At what biaxial strain in the (001) plane does Ba2YNbO6 (Fm-3m) reach a density of 6.18 g/cm³, to within 0.01 g/cm³? Calculations with PBEsol in VASP 6.6.1 answer this. Any answer must be taken from the settings that can actually be run, which are 0, +0.8, +1.6 and +2.4 %.

The search begins with a run at +0.8 %, giving 6.10 g/cm³.

The value so far is too low. Since stretching a crystal usually lowers its density, the next run moves to 0 %, which gives 6.18 g/cm³.

The result lies within the tolerance, which ends the search after two runs.